## Picking one of the crystals of four elements by its formation energy

Which of 13 crystals of four elements has a formation energy of −0.51 eV/atom, give or take 0.08 eV/atom? To answer this, we calculate the formation energy of one candidate after another, using MACE-MPA-0 in MACE 0.3.16.

For every candidate the mean nearest-neighbour distance is known from earlier calculations, and the table below summarises these values.

```
candidate	mean nearest-neighbour distance (Å)
RuOs3GeSn3 (P1)	2.5486
ZrHf2SiS8 (Cm)	2.3748
PdPtRu2Si2 (P-6m2)	2.5081
BaSrRhO4 (I4mm)	2.1926
Zr2NbW3N6 (P3m1)	2.2109
NaLiNb2O6 (R32)	2.0501
AlGa4Sb3As2 (Imm2)	2.5525
TiNbSn2O6 (P4/mmm)	2.1496
Ni3PdSiGe (P2_1/m)	2.3641
Mn3Ga2Co6Ge (P-3m1)	2.4681
ZnCdSeS (R3m)	2.4881
CoNi3SiGe3 (Pm)	2.3334
Zn4Hg4Se3S5 (Cm)	2.4409
```

For crystals of four elements, earlier results suggest that a larger mean nearest-neighbour distance mostly goes with a higher formation energy. This trend helps us decide which candidate to try next. As a first candidate we take TiNbSn2O6, which gives −2.16 eV/atom. Because the value is below the target, we look for a larger mean nearest-neighbour distance and take Zn4Hg4Se3S5 (2.4409 Å). Its result is −0.45 eV/atom. The search among the crystals is complete, since this one meets the target of −0.51 eV/atom.